Screening crystals that contain titanium for a prescribed density

Among 11 crystals that contain titanium, we look for one with a density of 10.761 g/cm³ within 0.100 g/cm³. The density is calculated for one candidate at a time with SevenNet-l3i5 in SevenNet. Below, each candidate is listed with its known mean atomic mass.

```
candidate  structure  mean atomic mass (u)
Ba2HfTiO6       Pmm2                 59.70
ZrTi2N3         Immm                 38.16
HfTi3S8         Cmmm                 48.21
Hf3Ti5N8        Pmmm                 55.43
Sr2TiRuO6     P4/mbm                 42.02
HfTiCd2O6         R3                 54.72
TiWGe           I4mm                101.45
TiRh          P4/nmm                 75.39
LaTiTaO6        P312                 51.52
Ti2VMo2N5        R3m                 40.86
Ti3Si4Ge2       C222                 44.58
```

We rely on a trend found in earlier results for crystals that contain titanium. A higher mean atomic mass there mostly comes with a higher density. This trend informs which candidate to try.

The first calculation, for HfTiCd2O6, gives 7.362 g/cm³. Since the value is too low, TiRh is taken next for its higher mean atomic mass of 75.39 u. The result is 8.189 g/cm³. The value lies below the target. The next choice is TiWGe, with a higher mean atomic mass of 101.45 u. It gives 10.768 g/cm³. This value is within the tolerance. The search ends with this crystal, after three runs.